The search covers 16 crystals that contain aluminium for a band gap of 5.3 eV, within 0.1 eV. Each candidate is run separately with PBE+D3(BJ) in CP2K 2026.2. Before these calculations, the crystal structures had been relaxed with PBEsol. Below, the mean atomic mass of each candidate, known in advance.

| candidate | mean atomic mass (u) |
|---|---|
| Al4Ga2As5P (P3m1) | 54.4 |
| Al5Cu3Ag2 (C2/m) | 54.1 |
| AlGaO3 (C2/m) | 28.9 |
| AlGa3AsN3 (P3m1) | 44.1 |
| AlGa2SbAs2 (Pmn2_1) | 73.0 |
| SrAl4 (I4/mmm) | 39.1 |
| InAlN2 (P-6m2) | 42.5 |
| Al2AsP (P3m1) | 40.0 |
| AlGaF6 (P4/mmm) | 26.3 |
| Al3In (Cmmm) | 48.9 |
| AlGa2N3 (P3m1) | 34.7 |
| AlInB2Sb4 (Cm) | 81.3 |
| Al8AsP7 (P3m1) | 31.7 |
| ZnAlInO4 (Imma) | 38.7 |
| LaAl2BiO6 (I-42m) | 49.8 |
| Al2GaSb2As (Imm2) | 73.7 |

Since a higher mean atomic mass has mostly meant a smaller band gap for crystals that contain aluminium in earlier results, the next candidate is picked by its mean atomic mass. The search starts with Al4Ga2As5P, which gives 1.1 eV. To go up, the next choice is AlGaF6, whose mean atomic mass of 26.3 u is lower. It gives 5.2 eV. That matches the target of 5.3 eV, so this is the crystal sought, found after two runs.